Matching a given electron affinity among films that contain chlorine

Which of 11 films that contain chlorine has an electron affinity of 2.17 eV, within 0.10 eV? To answer this, the electron affinity is computed for each candidate in turn, with PBE in GPAW 26.7.0. The candidates and their mean nearest-neighbour distances, taken from earlier calculations, are as follows.

```
candidate,crystal structure,film,mean nearest-neighbour distance (Å)
NaCl(001),rock salt,11.2 Å,2.816
TiBrCl(100),P4/nmm,11.5 Å,2.609
KCl(110),rock salt,20.3 Å,3.136
Pb2ClOF(110),Cmme,8.0 Å,2.400
Cs2PbCl6(110),Fm-3m,3.8 Å,2.790
CsRbClF(110),P4mm,12.6 Å,2.861
K6BrCl5(110),P2/m,7.9 Å,2.960
BaCl2(010),Pnma,4.7 Å,3.064
Na4AgCl5(100),Immm,8.0 Å,2.682
KCdCl3(010),Pnma,6.1 Å,2.625
Cd2AsCl(11-20),P3m1,9.0 Å,2.584
```

For films that contain chlorine, a larger mean nearest-neighbour distance has in earlier results usually been accompanied by a smaller electron affinity. The next candidate was selected accordingly.

The first candidate is Cs2PbCl6(110), with a calculated electron affinity of 5.29 eV.

The result lies above the target, so BaCl2(010), whose mean nearest-neighbour distance is larger at 3.064 Å, is calculated next. It yields 2.12 eV.

This crystal is therefore the one sought.